**Adjustment of biaxial strain in the (10-10) plane toward a set mean nearest-neighbour distance for Nb5N6 (P6_3/mcm)**

The target was a mean nearest-neighbour distance of 2.1546 Å for Nb5N6 (P6_3/mcm), within 0.0020 Å, reached by varying the biaxial strain in the (10-10) plane. The calculations used PBE in VASP. Runs were possible only at -2.4, -1.6, -0.8 and 0 %.

The search started at −2.4 %, which gave 2.1187 Å. The last value came out too low. As stretching a crystal usually moves its atoms apart, the appropriate side was clear, and −0.8 % produced 2.1432 Å. From a straight line through the last two points, the target lay at about −0.06 %. A run at the nearest available setting, 0 %, returned 2.1559 Å. This was close enough to 2.1546 Å to end the search. In total it took three runs.